Search log for Nb2Se3S (P-6m2): which biaxial strain in the (0001) plane gives a volume per atom of 20.75 Å³, with a tolerance of 0.02 Å³? Each point is a PBE+D3(BJ) calculation in VASP 6.6.1. Runs can be done at 0, +0.5, +1 and +1.5 % only.

A first run is made at +1 % and gives 20.91 Å³. Current result is too high, and stretching a crystal usually gives it more volume. That points to 0 %, which comes out at 20.59 Å³. A straight line through the last two runs reaches the target near +0.50 %. The nearest available setting is +0.5 %, which gives 20.75 Å³. Close enough to 20.75 Å³. Done after three runs.